Screening crystals that contain indium for a target Young's modulus

Here we search for a Young's modulus of 53.8 GPa, within 8.0 GPa, among 9 crystals that contain indium. Candidates are calculated one at a time with MACE-MPA-0+D3(BJ) in MACE.

From earlier calculations we already know the mean nearest-neighbour distance of every candidate. Here they are:

| candidate | structure | mean nearest-neighbour distance (Å) |
|---|---|---|
| GaInSe2 | P-3m1 | 2.5729 |
| YSc2InN4 | R3m | 2.3001 |
| InTl3CdAs4Se | R3m | 2.6637 |
| Al5InAs2P4 | P1 | 2.3865 |
| InBi4SbTe9 | Cm | 3.0450 |
| GaIn3Sb4 | Pm | 2.7402 |
| Al2GaInN4 | P-4m2 | 1.9371 |
| ScGaIn2O6 | R3 | 2.0542 |
| NaCaIn3P4 | P-43m | 2.6371 |

Among crystals that contain indium, earlier results show the Young's modulus mostly falling as the mean nearest-neighbour distance rises: a larger mean nearest-neighbour distance usually means a lower Young's modulus. This guides the search.

1. The first candidate is ScGaIn2O6, and its Young's modulus comes out as 184.0 GPa.
2. The value is too high, so we choose GaInSe2, which has a larger mean nearest-neighbour distance of 2.5729 Å. The calculation gives 46.7 GPa.

We are within the tolerance now, so the search stops here with this crystal after two runs.